### Screening crystals that contain tellurium for a set volume per atom

Which of 13 crystals that contain tellurium has a volume per atom of 25.3 Å³, within 0.5 Å³? We calculate the volume per atom of one candidate at a time with r2SCAN in GPAW 26.7.0.

For each candidate, the table lists the mean atomic mass, which is known beforehand.

```
candidate	mean atomic mass (u)
Mg3ZnTe2Se2 (Cmmm)	68.9
CdAu2GeTe4 (I-42m)	136.2
SnPb3Te4 (P4/mmm)	156.3
In2CdTe4 (I-4)	121.8
Al4Cu4Te3SeS4 (P1)	59.5
Ge4Te3Se (C2/m)	94.0
Zn2TeS (P-4m2)	72.6
BiSbTe2S (Cm)	123.6
ZnGa2Te4 (I-4)	102.2
Zn4Te3Se (P-43m)	90.4
Cd6TeSeS4 (Cm)	84.1
BaTiTe3 (P6_3/mmc)	113.6
Al2CuAgTe4 (I-4)	92.0
```

The search draws on a trend in earlier results for crystals that contain tellurium. Those with a higher mean atomic mass mostly show a larger volume per atom.

BaTiTe3 goes first, with a volume per atom of 32.6 Å³. Since the value lies above the target, we choose Zn2TeS for its lower mean atomic mass, 72.6 u. Its result is 23.7 Å³. A straight line through the last two results puts the target at a mean atomic mass of about 80.0 u. Of the remaining candidates, Cd6TeSeS4 comes nearest with 84.1 u, and it gives 22.0 Å³. The value for Cd6TeSeS4 moves the wrong way. Other factors besides the mean atomic mass are at work, so we keep searching. To raise the value, we try Ge4Te3Se, with a mean atomic mass of 94.0 u, which is higher. It returns 25.3 Å³. This is the crystal the search is after, found after four runs.